The goal is to find, among 11 crystals of space group R3m, a crystal with a maximum zone-centre phonon frequency without LO shift of 670.6 cm⁻¹. A deviation of 20.0 cm⁻¹ is accepted. The maximum zone-centre phonon frequency without LO shift of each candidate is computed separately with PBEsol in Quantum ESPRESSO.

The candidates and their bulk moduli, known from earlier calculations, are shown in the table below.

```
candidate	bulk modulus (GPa)
B2SbAs	118.53
Al4As3P	75.67
Tl3BiSe3	23.60
In7As6P	57.37
GaTlAsP	61.04
Al3In2As3P2	69.85
ScZnInO4	154.98
HfNbC	184.87
ZnAlPS	81.79
NbAu3Te3Se	32.41
BaPH	35.60
```

For crystals of space group R3m, earlier results link the bulk modulus and the maximum zone-centre phonon frequency without LO shift. Where the bulk modulus is higher, the maximum zone-centre phonon frequency without LO shift is mostly higher. This guides the selection.

1. The first candidate is GaTlAsP. Its maximum zone-centre phonon frequency without LO shift comes out as 333.1 cm⁻¹.
2. This is too low. A crystal with a higher bulk modulus is next: ZnAlPS, with 81.79 GPa. It gives 454.2 cm⁻¹.
3. From a linear estimate through the last two points, the target lies at a bulk modulus of about 118.87 GPa. B2SbAs, at 118.53 GPa, comes closest and returns 670.8 cm⁻¹.

This crystal fulfils the target of 670.6 cm⁻¹. The search is complete.